We search 10 crystals that contain bromine for a crystal whose effective electron mass is 0.7 mₑ to within 0.1 mₑ. Each candidate is calculated separately with r2SCAN, using VASP.

The table below gives the band gap for each candidate, taken from earlier calculations.

```
candidate      structure  band gap (eV)
Cs2CdPbBr3Cl3       Pmmm           1.52
K2IBrO6              R3m           3.44
Cs3LaBr6           Fm-3m           4.74
In4Br3Cl              Cm           1.31
Cs3YBr6            Fm-3m           4.77
CaBrCl              P2/m           5.41
Li6VBr2Cl6         Fm-3m           2.59
Cs2GeSnBr2Cl4     I4/mmm           0.68
K3SiBr7           P4/mbm           2.29
Ag4Br3Cl           P-43m           1.51
```

The choice is guided by earlier results for crystals that contain bromine, in which a larger band gap mostly goes with a larger effective electron mass.

First, Ag4Br3Cl is calculated, with a result of 0.3 mₑ.

Since the result is below the target, the next candidate should have a larger band gap. We choose K2IBrO6 (3.44 eV), which gives 0.5 mₑ.

We next take CaBrCl, whose band gap of 5.41 eV is closest to the linear estimate of 5.37 eV from the last two results. It gives 0.7 mₑ.

This crystal therefore meets the target of 0.7 mₑ, and the search is complete.